Screening of crystals of space group Cm that contain phosphorus for a target transverse speed of sound

One of 13 crystals of space group Cm that contain phosphorus is to be identified whose transverse speed of sound comes to 3.1 km/s, within 0.1 km/s. The candidates are calculated in turn with PET-OMAD-S in UPET 0.3.1.

The following table lists the candidates together with the mean atomic mass of each, already known.

| candidate | mean atomic mass (u) |
|---|---|
| ScAl2B5P8 | 25.0 |
| Cd4Ge4As3P5 | 70.0 |
| In5As2P3 | 81.7 |
| AlGa4As2P3 | 54.9 |
| Al2InBiP2 | 73.3 |
| TaNbSbPS2 | 81.8 |
| Ga3InBiSb2P | 100.9 |
| AlIn2Sb2P | 88.5 |
| Al2InAsP2 | 50.9 |
| B4AsP3 | 26.4 |
| AlIn4As3P2 | 77.3 |
| Ta2SbPS2 | 96.5 |
| AlIn4As4P | 81.7 |

Among crystals of space group Cm that contain phosphorus, a higher mean atomic mass has mostly gone with a lower transverse speed of sound in earlier results, and the choice is made accordingly.

The search begins with AlIn4As3P2. Its transverse speed of sound is 2.4 km/s. Since the value is too low, the search moves to a lower mean atomic mass and takes Cd4Ge4As3P5 (70.0 u), which yields 1.9 km/s. The result for Cd4Ge4As3P5 moved away from the target, contrary to the rule of thumb, so the mean atomic mass alone does not determine the outcome. The search continues. Since the value is too low, the search moves to a lower mean atomic mass and takes Al2InAsP2 (50.9 u), which yields 3.1 km/s. The crystal sought has thereby been found, after three runs in total.